Ionisation energy of Sn (diamond) as a function of thickness of a hydrogen-capped film with (001) faces

Question: at which thickness of a hydrogen-capped film with (001) faces does the ionisation energy of Sn (diamond) reach 4.57 eV, within 0.02 eV? Calculations with PBEsol in GPAW answer it. The set of possible settings is fixed. It consists of 6.5, 9.8, 13.1 and 16.4 Å.

A first calculation at 6.5 Å yields 5.04 eV.

A value that is too high at an end setting leaves one direction open. The search takes that direction. 9.8 Å gives 4.79 eV.

Go further in the same direction. At 13.1 Å, the result is 4.65 eV.

Not far enough yet. Continuing in the same direction, the run at 16.4 Å gives 4.57 eV.

The tolerance is met. The search stops here.